# Finding the pressure that gives CsGeBr3 (cubic perovskite) a chosen density

The target is a density of 3.7 g/cm³ for CsGeBr3 (cubic perovskite), with a tolerance of 0.1 g/cm³. Runs with PBE in the unnamed code are made at different values of the pressure until it is met. No settings other than -2, -1, 0, 1.8, 4.2, 9, 18, 30, 45 and 60 GPa can be run.

The first setting tried is 1.8 GPa. It gives 4.5 g/cm³. So far the value is too high. The relevant fact is that pressure raises the density. Accordingly, -1 GPa is tried next. Its result is 4.0 g/cm³.

Drawing a straight line through the two latest points places the target near -2.7 GPa. The run is made at -2 GPa, the nearest available setting, and gives 3.7 g/cm³. The target of 3.7 g/cm³ is thus met within the tolerance. The search ends after three runs.